The target is a volume per atom of 10.60 Å³ for Hf2TiMoN4 (P4mm), within 0.02 Å³. The setting to vary is the pressure. Each run uses r2SCAN in VASP. We can run the calculation at 0, 3, 6 and 9 GPa only.

We begin at 0 GPa and get 10.81 Å³.

So far the value is too high. Since pressure lowers the volume per atom, we move to 6 GPa. The result is 10.59 Å³.

That is close enough. The search took two runs.

Between the runs, the value would be exactly 10.60 Å³ at about 5.73 GPa.